The task is to find which of 11 films with (001) faces has a surface energy of 1.9 J/m², within 0.1 J/m². We calculate the surface energy for one candidate at a time with r2SCAN in GPAW.

From earlier calculations we already know the mean nearest-neighbour distance of every candidate. The values are collected here:

```
candidate	crystal structure	film	mean nearest-neighbour distance (Å)
Ge(001)	Pm-3m	13.5 Å	2.64
TaC(001)	rock salt	4.5 Å	2.14
Al(001)	fcc	10.0 Å	2.82
GeC(001)	rock salt	19.5 Å	2.14
HfTa2Si6(001)	C222	6.6 Å	2.57
PbSe(001)	rock salt	9.3 Å	2.98
CaSe(001)	rock salt	11.8 Å	2.94
Cu(001)	fcc	7.3 Å	2.51
BaSe(001)	rock salt	10.0 Å	3.29
CsI3(001)	Pnma	15.1 Å	3.16
PdPtAs4(001)	P2_1/c	9.0 Å	2.44
```

We can use a trend from earlier results here. For films with (001) faces, those with a larger mean nearest-neighbour distance mostly have a lower surface energy.

Our first candidate, PbSe(001), gives a surface energy of 0.3 J/m².

That is too low, so we move to a crystal with a smaller mean nearest-neighbour distance: TaC(001), at 2.14 Å. It gives 1.8 J/m².

Its value is close enough to 1.9 J/m², which makes it the crystal we wanted. The search took two runs.